We are looking for a band gap of 5.2 eV, within 0.2 eV, among 13 crystals of space group Cmc2_1. The band gap is calculated for one crystal at a time, with LDA in SIESTA 5.4.2. The structures used here were relaxed beforehand with r2SCAN. The table below gives the mean atomic mass of each candidate, which is known beforehand.

| candidate | mean atomic mass (u) |
|---|---|
| Pd2As | 96 |
| Mg2AsN3 | 28 |
| Li2SiO3 | 15 |
| Ba2YInSe5 | 97 |
| Ge2N2O | 38 |
| Li2GeO3 | 22 |
| Al3As2N | 41 |
| BaCoF4 | 45 |
| Mg2SbN3 | 35 |
| B2O3 | 14 |
| ZrHf3Si4 | 92 |
| NbAlO4 | 31 |
| Mg2PN3 | 20 |

For crystals of space group Cmc2_1, earlier results show the mean atomic mass and the band gap mostly moving in opposite directions, so a higher mean atomic mass suggests a smaller band gap. That guides our choice.

Our first calculation is for Ba2YInSe5, and it gives a band gap of 1.1 eV.

Since the result is too low, BaCoF4 comes next. Its mean atomic mass of 45 u is lower. The calculation gives 0.0 eV.

This time the rule of thumb failed: BaCoF4 took us further from the target. The mean atomic mass alone does not decide the outcome. Being below the target, the result points to a lower mean atomic mass. For B2O3 (mean atomic mass 14 u), the calculation gave 8.4 eV.

Using a linear estimate through the last two points, we aim for a mean atomic mass of about 26 u. That leads us to Mg2AsN3, with 28 u, and the result is 2.7 eV.

A straight line through the last two results puts the target at a mean atomic mass of about 22 u. Of the remaining candidates, Li2GeO3 comes nearest (22 u), and it gives 3.7 eV.

This is too low, so a crystal with a lower mean atomic mass is chosen next: Li2SiO3, with a mean atomic mass of 15 u. It gives 5.3 eV.

That matches the target of 5.2 eV, so the search ends with this crystal.